For PtSi (Pnma), we search for the share of Si replaced by Ge that yields a density of 12.8 g/cm³ within 0.1 g/cm³, running PBEsol calculations in the unnamed code. We restrict the runs to 0, 25, 50, 75 and 100 %, and no intermediate settings are computed.

Starting at 75 %, we find 13.4 g/cm³. We need a second point to find the direction, as the result is too high. At 50 %, the calculation yields 13.1 g/cm³. A linear estimate places the target at about 25 %. Taking the nearest available setting, 25 %, we obtain 12.8 g/cm³. This meets the target of 12.8 g/cm³ within the tolerance, so no further runs are needed.